The task is to find one of 10 crystals with the hcp structure whose maximum zone-centre phonon frequency without LO shift is 103 cm⁻¹, within 8 cm⁻¹. The maximum zone-centre phonon frequency without LO shift is obtained from calculations with PBE in Quantum ESPRESSO, made for a single candidate at a time.

The table below gives the mean nearest-neighbour distance of every candidate, taken from earlier calculations.

| candidate | mean nearest-neighbour distance (Å) |
|---|---|
| Sc | 3.21 |
| Al | 2.86 |
| Fe | 2.41 |
| In | 3.36 |
| Au | 2.92 |
| Sn | 3.36 |
| Pt | 2.76 |
| Rh | 2.70 |
| Ta | 2.90 |
| Hf | 3.14 |

Earlier results for crystals with the hcp structure show that those with a larger mean nearest-neighbour distance mostly have a lower maximum zone-centre phonon frequency without LO shift. This guides the choice among the candidates.

We begin with Fe, for which the calculation gives 326 cm⁻¹. As the last result is too high, we move to Hf, whose mean nearest-neighbour distance is larger at 3.14 Å, and obtain 97 cm⁻¹. The value lies within the tolerance, so this is the crystal the search was meant to find.